The question is at which strain along [111] under uniaxial stress the uniaxial stress of TaCo3 (Cu3Au type) reaches -15.13 GPa, within 1.00 GPa. Calculations with PBEsol in VASP 6.6.1 answer it. Calculations are available only at -3, -1.5, +1.5 and +3 %, so the answer must be chosen from these settings.

The first run, at +1.5 %, gives 6.71 GPa. The value so far is too high. Since more stretching needs more tensile stress, the next run uses -3 %, which gives -14.65 GPa. The target of -15.13 GPa is thereby reached within the tolerance, after two runs in total.